NaF (rock salt): the biaxial strain in the (001) plane at which a target volume per atom is reached

Sought is the biaxial strain in the (001) plane at which NaF (rock salt) has a volume per atom of 12.13 Å³ (within 0.04 Å³). Calculations with r2SCAN in VASP are used for this. Runs can be performed at the following settings only: -2, -1, 0, +1 and +2 %.

The first run is made at 0 %, and 11.94 Å³ is obtained.

It is known that stretching a crystal usually gives it more volume. With the current value too low, the search was therefore moved to +1 %, which gave 12.14 Å³.

The result lies close enough to the target, and no further runs are needed. In total, two runs were made.